The task is to find a biaxial strain in the (0001) plane for Ba2LaSbO6 (R-3). At that biaxial strain in the (0001) plane, the in-plane stress should be 1.8 GPa, within 0.4 GPa. Calculations with r2SCAN in the unnamed code answer this. The settings at which a calculation may be performed are restricted to -2, -1, +1 and +2 %.

A first calculation at -2 % gives -4.0 GPa. So far the result was too low. It is known that more stretching needs more tensile stress. That pointed to +1 % as the next setting. The run gave 2.1 GPa.

The target is 1.8 GPa, and this is within the tolerance. We stop here. Exactly 1.8 GPa lies at about +0.85 %. This follows from interpolating between the runs.